Search among crystals of space group P4/mmm for a given shear modulus

Among 11 crystals of space group P4/mmm, one with a shear modulus of 23.4 GPa (within 2.0 GPa) is sought. Candidates are calculated one after the other with SevenNet-l3i5 in SevenNet. From earlier calculations, mean nearest-neighbour distance is available for every candidate and is given in the table below.

\begin{tabular}{lr}
\hline
candidate & mean nearest-neighbour distance (Å) \\
\hline
Sr2Fe2O5 & 2.088 \\
Ba2TiWO6 & 2.188 \\
Mg2ZnCdS4 & 2.646 \\
HfWCN & 2.161 \\
Sr2NbPO6 & 2.085 \\
Ni7Au & 2.489 \\
TaCo2Ru & 2.651 \\
BaZn4Si3 & 2.659 \\
Mg2SnPF3 & 2.420 \\
KNaTa2O6 & 2.162 \\
Co2NiCu3 & 2.512 \\
\hline
\end{tabular}

Since earlier results for crystals of space group P4/mmm show that a lower shear modulus is mostly found together with a larger mean nearest-neighbour distance, the candidates were chosen accordingly.

The search begins with TaCo2Ru. Its shear modulus comes out as 45.9 GPa. The value is too high. A candidate with a larger mean nearest-neighbour distance, BaZn4Si3 at 2.659 Å, was calculated next and yields 22.0 GPa. With the target of 23.4 GPa matched within tolerance, the search ends at this crystal after two runs.